We have 12 crystals of three elements and want one whose maximum zone-centre phonon frequency without LO shift is 243 cm⁻¹, give or take 30 cm⁻¹. The maximum zone-centre phonon frequency without LO shift is calculated with PBEsol in VASP 6.6.1, one candidate at a time.

The table gives the known mean atomic mass of each candidate.

```
candidate     structure  mean atomic mass (u)
Ga2InP3           I-4m2                    58
Ti2TaGe6           C222                    79
ZnPtSi     half-Heusler                    96
KNO2               Imm2                    21
Ti2MnCo          P4/mmm                    52
Zr2CuPt          P4/mmm                   110
SnClF            P4/nmm                    58
HfWSi              Ima2                   130
Ni2SiGe          Pmn2_1                    55
GeSnO4            F-43m                    43
CaGeO3             R-3c                    32
CoPtSi4          P4/mmm                    61
```

We lean on earlier results for crystals of three elements, in which a higher mean atomic mass mostly goes together with a lower maximum zone-centre phonon frequency without LO shift.

The first candidate is Ti2MnCo, and it gives 360 cm⁻¹.

That is too high, so we moved to a crystal with a higher mean atomic mass: Ga2InP3, at 58 u. It gives 357 cm⁻¹.

The result is above the target, so the next pick has a higher mean atomic mass. That is Ti2TaGe6, with 79 u, and it gives 287 cm⁻¹.

Drawing a straight line through the two latest results, the target should sit at a mean atomic mass of roughly 92 u. Among those left, ZnPtSi is nearest at 96 u. Its result is 242 cm⁻¹.

This crystal meets the target of 243 cm⁻¹, which completes the search.